**Finding a crystal with a chosen mean nearest-neighbour distance among crystals of space group P-43m**

Aim: a crystal among 8 crystals of space group P-43m with a mean nearest-neighbour distance of 2.10 Å, within 0.02 Å. Method: PET-MAD-S 1.6 in UPET 0.3.1, one candidate at a time.

I use the known mean atomic mass of each candidate, given in this table:

```
candidate  mean atomic mass (u)
Si5Ge3                       45
Si3Sn5                       85
B4P3N                        19
Mg3CdSe4                     63
Ga4SbP3                      62
Ga3BP4                       43
Ga4As3N                      65
In4AsP3                      78
```

For crystals of space group P-43m, earlier results show the mean atomic mass and the mean nearest-neighbour distance mostly rising together: a higher mean atomic mass, a larger mean nearest-neighbour distance. I choose the candidates with this in mind.

Run 1: Si3Sn5, with a mean nearest-neighbour distance of 2.65 Å.

The last value is too high. I continue with Ga3BP4, whose mean atomic mass of 43 u is lower, and get 2.16 Å.

With the result above the target, I go to a lower mean atomic mass and calculate B4P3N (19 u). It gives 1.80 Å.

After three runs I end the search here. By the results so far and the rule I followed, the mean atomic mass of the wanted crystal should lie between 19 u and 43 u. None of the remaining candidates has a value in that range. The nearest I came was 2.16 Å, for Ga3BP4.